**A search among films with (11-20) faces for a prescribed electron affinity**

The question addressed here is which of 12 films with (11-20) faces has an electron affinity of 1.946 eV, within 0.040 eV. The electron affinity is calculated with RPBE in GPAW, one candidate at a time. Prior to these calculations, all structures were relaxed with PBEsol. The table below gives, for each candidate, the band gap from earlier calculations.

```
candidate	crystal structure	film	band gap (eV)
Cu2AsBr(11-20)	P3m1	5.3 Å	0.41
Sc2Al5Ga3N10(11-20)	–	8 Å, Sc at the surface	2.31
GaAlN2(11-20)	P3m1	4.7 Å	1.72
Sn2PbTe2Se(11-20)	P3m1	6.6 Å	0.37
ZnHgS2(11-20)	P3m1	7.9 Å	1.70
Al5Ga3B2N10(11-20)	–	8 Å, B at the surface	2.27
ScAgS2(11-20)	R3m	7.4 Å	1.74
Zn3Te2Se(11-20)	P3m1	6.3 Å	1.81
GaAlP2(11-20)	R3m	3.9 Å	2.11
GaBP2(11-20)	P3m1	3.5 Å	1.32
In2SbN(11-20)	R3m	3.9 Å	1.12
Al2Ga4BiSbP4(11-20)	–	8 Å, Bi at the surface	0.91
```

In earlier results for films with (11-20) faces, the band gap and the electron affinity mostly move in opposite directions: a larger band gap goes with a smaller electron affinity. This is used to select candidates.

The search begins with ZnHgS2(11-20), which gives 4.131 eV. With the value too high, Al5Ga3B2N10(11-20) is chosen next for its larger band gap of 2.27 eV. Its result is 2.892 eV. This is too high, so a crystal with a larger band gap is taken next: Sc2Al5Ga3N10(11-20), whose band gap is 2.31 eV. It gives 1.936 eV. Having reached the target after three runs, the search ends with this crystal.